# Finding a wanted formation energy among crystals that contain titanium

In this section I look among 17 crystals that contain titanium for one whose formation energy is −1.2364 eV/atom, to within 0.1000 eV/atom. Each candidate was calculated in turn with PBEsol, using the unnamed code.

I begin with the volume per atom of the candidates, known from earlier calculations and given in the table below.

| candidate | structure | volume per atom (Å³) |
|---|---|---|
| Ti3CdN | Pm-3m | 14.140 |
| Ti3NbAl2N2 | P3m1 | 13.133 |
| HfTiVN3 | I4mm | 9.911 |
| TiTa2NbN4 | P3m1 | 10.168 |
| ZrTiSi4 | F222 | 15.075 |
| TiIn2 | P4/mmm | 23.774 |
| TiTaAlRu | P4mm | 15.630 |
| TiO2 | I4/m | 11.764 |
| TiRuWC | P-6m2 | 12.424 |
| TiAlMoC | P-3m1 | 13.282 |
| Ba2CaTi3O9 | P-3m1 | 12.130 |
| Zr2TiAl | P4/mmm | 19.297 |
| Ti2V2SiGe | P4mm | 14.354 |
| La2TiNiO6 | Fm-3m | 11.604 |
| Ti2InC | P6_3/mmc | 14.667 |
| Hf2TiGeO8 | Pmm2 | 10.396 |
| TiN | P6_3/mmc | 10.927 |

Among crystals that contain titanium, a larger volume per atom has mostly gone together with a higher formation energy in earlier results, and I let this guide my choice.

A first calculation, for Zr2TiAl, gives −0.1951 eV/atom. As the value is too high, I went on to TiTaAlRu, whose volume per atom of 15.630 Å³ is smaller. The calculation gives −0.3205 eV/atom. Too high. The next choice is therefore Ba2CaTi3O9, with a smaller volume per atom of 12.130 Å³. Its result is −3.2002 eV/atom. A linear estimate from the last two results places the target near a volume per atom of 14.517 Å³. The closest remaining candidate is Ti2InC (14.667 Å³), which gives −0.7661 eV/atom. A straight line through the last two results puts the target at a volume per atom of about 14.177 Å³. Of the remaining candidates, Ti3CdN comes nearest, at 14.140 Å³, and it gives −0.9276 eV/atom. The result is above the target. Moving to a smaller volume per atom, I took Ti3NbAl2N2, at 13.133 Å³, which gives −1.1839 eV/atom. I stop here, since this crystal meets the target of −1.2364 eV/atom.